At which strain along [11-20] under uniaxial stress does the uniaxial stress of Sc2GaInO6 (R3) come to 5.48 GPa, within 0.50 GPa? This was determined from PBEsol calculations in VASP. Within this study, runs can be made at -2.4, -1.2, +1.2 and +2.4 % and at no other setting.

We started at −2.4 %, which gives −4.91 GPa.

At this stage the result was too low. It is known that more stretching needs more tensile stress, so −1.2 % was chosen next, giving −2.51 GPa.

A straight line through the last two runs reaches the target at about +2.8 %. The nearest available setting, +2.4 %, gives 5.23 GPa.

The result agrees with the target of 5.48 GPa within the tolerance, so the search stopped here.

Below, each run discussed in this section is listed in the sequence in which it was made.

```
strain (%)  uniaxial stress (GPa)
−2.4                        −4.91
−1.2                        −2.51
2.4                          5.23
```